Here is our question. At which strain along [010] under uniaxial stress does the minimum direct gap of Al8SbAs7 (Pm) reach 1.139 eV, within 0.008 eV? We answer it with LDA calculations in CP2K. The crystal structures were relaxed before these calculations. This was done with another method, r2SCAN. Only the following settings can be chosen for a run: -2.4, -1.2, 0, +1.2 and +2.4 %.

At −1.2 %, the first calculation yields 1.122 eV. We are too low. A single run cannot show the right direction. The second run, at 0 %, gives 1.163 eV. We are left with two neighbouring settings, −1.2 % and 0 %. Their results enclose the target, 1.139 eV. Still, neither is close enough. The best we have is −1.2 %, which gives 1.122 eV. A linear estimate puts the target at about −0.7 %.